# Finding the strain along [110] under uniaxial stress that gives BaBiBrO2 (I4mm) a set volume per atom

The volume per atom of BaBiBrO2 (I4mm) depends on the strain along [110] under uniaxial stress. We look for the setting that gives 22.503 Å³, within 0.020 Å³. Each run uses PBEsol in VASP. We restrict the search to the settings we can compute, which are -2, -1, 0, +1 and +2 %.

We begin with 0 %. This gives 22.255 Å³. Here stretching a crystal usually gives it more volume. Our result is too low, so +1 % is the sensible next step. It yields 22.372 Å³. The last two runs give a linear estimate of about +2.1 %. We choose +2 %, the closest setting, and find 22.491 Å³. That is close enough to 22.503 Å³, and we stop here after three runs.